The question here is at which pressure the density of Ba2YCu3O8 (P4/mmm) reaches 6.862 g/cm³, within 0.020 g/cm³, and calculations with PBEsol in VASP 6.6.1 are used to answer it. Runs are possible at no settings other than 0, 2, 4 and 8 GPa, so the question can be answered only to within the spacing of this set.

The first run, at 2 GPa, gives 6.775 g/cm³.

It is known that pressure raises the density. With the current value too low, this fixes the side on which the search must continue, and the run with 4 GPa returned 6.866 g/cm³. The result falls within the tolerance of the target, and the search is complete after two runs.